At which pressure does the lattice parameter a of MgZnPbS3 (Imm2) reach 3.7246 Å, within 0.0070 Å? MACE-MPA-0+D3(BJ) calculations in MACE answer this. Calculations are available only at 0, 2, 4 and 6 GPa.

A first calculation at 0 GPa yields 3.7432 Å. The current result is too high, and pressure usually shortens the lattice parameters. The search therefore moves to 2 GPa. This gives 3.7072 Å. No available setting meets the target. The neighbouring settings 0 GPa and 2 GPa bracket 3.7246 Å, yet both results fall outside the tolerance. Setting 2 GPa comes closest with 3.7072 Å, and linear interpolation places the target near 1.0 GPa.